### Finding the strain along [110] under uniaxial stress that gives BaSnF4 (P4/nmm) a chosen band gap

We want to find the strain along [110] under uniaxial stress at which BaSnF4 (P4/nmm) has a band gap of 3.501 eV, give or take 0.009 eV. The runs use revPBE+D3(BJ) in VASP 6.6.1. Before these calculations, the structures were relaxed with a different method, PBE+D3(BJ). We can run the calculation at 0, +1, +2 and +3 %, and at no other setting.

The search begins at 0 %, with a result of 3.623 eV. Because the first run already sat at the end of the range and came out too high, every remaining setting lies on one side of it. We therefore continued with +1 % and obtained 3.567 eV.

The last two points, joined by a straight line, suggest about +2.2 %. We take the nearest available setting, +2 %, which gives 3.506 eV. The search stops at +2 %, where the result of 3.506 eV meets the target. It took three runs in all.

The table below lists all of the runs described above, in the order in which they were made.

```
strain (%)  band gap (eV)
0                   3.623
1                   3.567
2                   3.506
```